I want to know at which pressure the band gap of PbTiO3 (cubic perovskite) reaches 1.616 eV, within 0.005 eV. I answer this with PBE calculations in Quantum ESPRESSO 7.5. The available runs cover 0, 4, 8 and 16 GPa and nothing in between.

At 0 GPa the result is 1.664 eV. My first run used a setting at one end of the available range, and the value came out too high. That left only the settings on one side. I ran 8 GPa next, and it gave 1.614 eV. That is close enough, so no further runs were needed. An interpolation between the runs puts exactly 1.616 eV at about 7.68 GPa.